At which biaxial strain in the (001) plane does the band gap of MgSiGeSnN4 (Cm) come to 0.97 eV, within 0.01 eV? This question is answered here with PBEsol calculations in VASP 6.6.1. Only the settings -1, 0, +1 and +2 % were available for the runs.

I started with a run at 0 %, which gives 0.91 eV.

Since the value is too low and a single run cannot tell which direction to move in, a second run at +1 % was needed, and it gives 0.97 eV.

This meets the target of 0.97 eV within the tolerance, which brought the search to an end.